At which pressure does the density of Cu2O (Pn-3m) reach 6.441 g/cm³, within 0.020 g/cm³? We answer this with PET-OMat-S+D3(BJ) calculations in UPET. Our choice is restricted to 0, 2.5, 5 and 7.5 GPa, because these are the only settings at which a run can be done.

Our first calculation is at 0 GPa. It gives 6.258 g/cm³. The current value is too low, and since pressure raises the density, we choose 5 GPa for the next run. It yields 6.488 g/cm³. Since the results at 0 GPa and 5 GPa are on opposite sides of the target, the next run is at 2.5 GPa, in between. It gives 6.381 g/cm³. The target of 6.441 g/cm³ falls between the results for 2.5 GPa and 5 GPa, but both miss it by more than the tolerance. Of the two, 5 GPa is closer, giving 6.488 g/cm³. Interpolating linearly between them, we would reach 6.441 g/cm³ at about 3.9 GPa.